# Share of Ag replaced by Au and the density of InAg6Sn (P4/mmm)

Using PET-MAD-S 1.6 in UPET 0.3.1, I searched for the share of Ag replaced by Au at which InAg6Sn (P4/mmm) has a density of 9.66 g/cm³, within 0.30 g/cm³. The answer has to come from runs at 0, 16.7, 41.7, 91.7 and 100 %, as I cannot run at any other setting.

A first calculation at 100 % gives 15.55 g/cm³. The first run was at an extreme setting and gave a value that was too high. Only settings on one side of it remain, so I continued with 41.7 %, which gives 12.22 g/cm³.

The last step went the right way but not far enough, so I ran 16.7 %, further on. It gives 10.75 g/cm³. Since the step went the right way but stopped short, I continued to 0 %, which gives 9.77 g/cm³. That result lies close enough to the target of 9.66 g/cm³, and the search stops after four runs.